The question here is which of 14 crystals of three elements has a mean nearest-neighbour distance of 2.603 Å, within 0.040 Å. We calculate the mean nearest-neighbour distance one candidate at a time with HISS in the unnamed plane-wave code.

The table below gives the mean atomic mass of each candidate, which we know in advance.

| candidate | structure | mean atomic mass (u) |
|---|---|---|
| In2BiAs | P-4m2 | 128 |
| BaTiS3 | P4mm | 56 |
| BaTiSe3 | cubic perovskite | 84 |
| ZrSiC2 | P-4m2 | 36 |
| BaTiO3 | R3m | 47 |
| Pb2SeS | P4/nmm | 131 |
| TiSiC2 | P-4m2 | 25 |
| In6BSb7 | R3 | 111 |
| GaIn6As7 | R3 | 92 |
| BaTiS3 | cubic perovskite | 56 |
| MgCdGe | half-Heusler | 70 |
| ScIn3C3 | P6_3/mmc | 61 |
| LiInSe2 | I4_1/amd | 70 |
| Pb2SeS | P4/mmm | 131 |

Earlier results give a useful rule for crystals of three elements: where the mean atomic mass is higher, the mean nearest-neighbour distance is mostly larger as well. We let this guide the choice.

Our first choice is BaTiO3, and we get 2.035 Å.

This is below the target. The next crystal is In6BSb7, whose mean atomic mass of 111 u is higher. It gives 2.616 Å.

So this crystal is the one we wanted, and we are done.